The question is which share of P replaced by As brings the density of InP (zinc blende) to 5.39 g/cm³, with a tolerance of 0.04 g/cm³. It is answered with PBEsol calculations in the unnamed plane-wave code. The available settings are limited to 0, 25, 50, 75 and 100 %.

At 25 %, the first calculation gives 5.00 g/cm³. Since the result is too low and the direction of change is unknown from one point, a run at 75 % is added. It yields 5.40 g/cm³.

With this result the target of 5.39 g/cm³ is met within the tolerance, after two runs in total. The exact target of 5.39 g/cm³ lies at about 73.7 % when interpolated between the runs.